### Setting the maximum zone-centre phonon frequency without LO shift of NbMoS4 (P-6m2) by biaxial strain in the (0001) plane

The aim is to find the biaxial strain in the (0001) plane at which NbMoS4 (P-6m2) has a maximum zone-centre phonon frequency without LO shift of 451.29 cm⁻¹ within 1.00 cm⁻¹, using PBE+D3(BJ) calculations in the unnamed code. Runs are available only at -1.2, 0, +1.2 and +2.4 %.

The search starts at 0 %, where the value is 444.67 cm⁻¹. Below target. A second point at -1.2 % is needed to see the direction and gives 451.39 cm⁻¹. The result matches the target of 451.29 cm⁻¹ within the tolerance, so the search stops after two runs. By interpolation between runs, a value of exactly 451.29 cm⁻¹ corresponds to about -1.18 %.